**Tuning the uniaxial stress of ZrHf3O8 (P-42m) by strain along [001] under uniaxial stress**

We ask at which strain along [001] under uniaxial stress the uniaxial stress of ZrHf3O8 (P-42m) reaches 5.717 GPa, within 0.600 GPa. PBEsol calculations in ABINIT 10.8.3 answer this. Calculations are available only at -2, -1, +1 and +2 %.

At +1 %, the result is 2.885 GPa.

The value so far is too low. Since more stretching needs more tensile stress, the next run uses +2 %. It gives 5.455 GPa. The tolerance is met, and the search ends here.